Which of 10 crystals of space group R3m has a band gap of 0.4 eV, within 0.1 eV? The band gap is calculated for one candidate at a time, with mBEEF in VASP.

For each candidate, the mean nearest-neighbour distance was calculated earlier. These values appear below.

```
candidate  mean nearest-neighbour distance (Å)
YScIn2N4                                2.3265
GaAlAs2                                 2.4541
ScAlIn2N4                               2.2142
ScGaIn2N4                               2.2423
Mg2AuN                                  2.2864
Si7Sn                                   2.3686
GeTe                                    2.8513
KNbO3                                   2.0361
Ca2AuN                                  2.6281
Sn4Se7S                                 2.6744
```

Among crystals of space group R3m, a larger mean nearest-neighbour distance mostly goes with a smaller band gap, according to earlier results. The search made use of this.

The search starts with Ca2AuN. The result is 0.9 eV.

This lies above the target. A larger mean nearest-neighbour distance is needed. Sn4Se7S has 2.6744 Å and gives 0.9 eV.

The result is above the target. So the next candidate has a larger mean nearest-neighbour distance: GeTe, at 2.8513 Å. It gives 0.4 eV.

The crystal meets the condition. The search took three runs.